### The elastic constant C11 of crystals that contain potassium and the search for a target value

Search over 9 crystals that contain potassium for an elastic constant C11 of 128.14 GPa within 10.00 GPa. Method: SevenNet-l3i5 in SevenNet 0.13.0, one candidate per run.

Formation energy for each candidate, from earlier calculations:

```
candidate	structure	formation energy (eV/atom)
KPbF3	cubic perovskite	-2.51
K5CuSe3	P-62m	-0.91
RbKNb2O6	P4/mmm	-2.39
KPbBr3	cubic perovskite	-1.29
KPbCl3	cubic perovskite	-1.47
K3Ta2NbO9	P-3m1	-2.59
KBe2BH2O3	R32	-1.75
KNaNb2O6	R3	-2.42
KBiF6	P4_2/mcm	-2.25
```

Among crystals that contain potassium, a higher formation energy has mostly gone with a lower elastic constant C11 in earlier results, and the choice follows this.

K5CuSe3 comes first and yields 28.35 GPa. The result is too low. KPbCl3, with the lower formation energy of -1.47 eV/atom, follows and gives 48.74 GPa. Below the target, so a lower formation energy is needed: KBe2BH2O3, at -1.75 eV/atom, gives 210.81 GPa. The search closes without a find. Between -1.75 eV/atom and -1.47 eV/atom, where the results and the guiding rule put the formation energy of the wanted crystal, there is no untried candidate. Of all results, the one for KPbCl3 came closest, at 48.74 GPa.